Searching crystals that contain potassium for a target density

Among 11 crystals that contain potassium, we seek one whose density is 2.96 g/cm³, within 0.10 g/cm³. Calculations with PBE in VASP 6.6.1 check the candidates one at a time. One property is known from the start: the mean atomic mass. The table lists it for every candidate.

| candidate | mean atomic mass (u) |
|---|---|
| KAs2 (P4/mmm) | 63 |
| K2NaBCl6 (P4/mmm) | 32 |
| KZnI3 (P6/mmm) | 97 |
| K3C (Cu3Au type) | 32 |
| K3TeH (Pm-3m) | 49 |
| KNd2Sb3 (I4/mmm) | 115 |
| KNa2Rh (P4/mmm) | 47 |
| KBa (P4/mmm) | 88 |
| KMo2 (P6_3/mmc) | 77 |
| KC (P6/mmm) | 26 |
| KTaSe3 (cubic perovskite) | 91 |

The choice follows a trend seen in earlier results for crystals that contain potassium. In these crystals, the density mostly rises with the mean atomic mass. A higher mean atomic mass usually means a higher density. First up is KNa2Rh, with a density of 2.58 g/cm³. To bring the value up, we need a higher mean atomic mass. K3TeH has 49 u and gives 2.60 g/cm³. The result is below the target. We turn to a crystal with a higher mean atomic mass: KAs2, at 63 u. Its result is 3.72 g/cm³. So the search comes up empty. The wanted mean atomic mass should sit between 49 u and 63 u. That follows from the results so far and from the rule that guided the search. But none of the remaining candidates lies in that range. The closest was K3TeH, with 2.60 g/cm³.